The task is to pick, from 15 crystals that contain phosphorus, the one whose heat capacity at 300 K is 13.4 J/(K·mol of atoms) within 0.4 J/(K·mol of atoms). We work through the candidates one by one, using PBEsol in VASP 6.6.1. The table below gives the mean atomic mass of each candidate, which we know beforehand.

| candidate | structure | mean atomic mass (u) |
|---|---|---|
| Al3InP4 | I-42m | 40.0 |
| GaInP2 | P3m1 | 61.6 |
| AlIn3P4 | P-4m2 | 61.9 |
| Ga3AsP2 | P3m1 | 57.7 |
| AlPO4 | I-4 | 20.3 |
| Ta4AsP3 | C2 | 111.5 |
| Al4AsP3 | P-4m2 | 34.5 |
| B2PN | P3m1 | 16.7 |
| BaLiP | P6_3/mmc | 58.4 |
| Al2GaInP4 | P-42m | 45.3 |
| LuYP2O8 | I-4m2 | 37.8 |
| La2AsP | P4/mmm | 95.9 |
| LaScP2 | P4/mmm | 61.5 |
| SrPd2P2 | I4/mmm | 72.5 |
| BaPd2P2 | I4/mmm | 82.4 |

For crystals that contain phosphorus, earlier results suggest that a higher mean atomic mass usually goes with a higher heat capacity at 300 K. This helps us decide which candidate to try.

We start with La2AsP. The calculation gives 24.1 J/(K·mol of atoms). To bring the value down toward the target, we try B2PN, with a lower mean atomic mass of 16.7 u. The result is 13.3 J/(K·mol of atoms). This crystal matches the target closely enough, and the search is complete.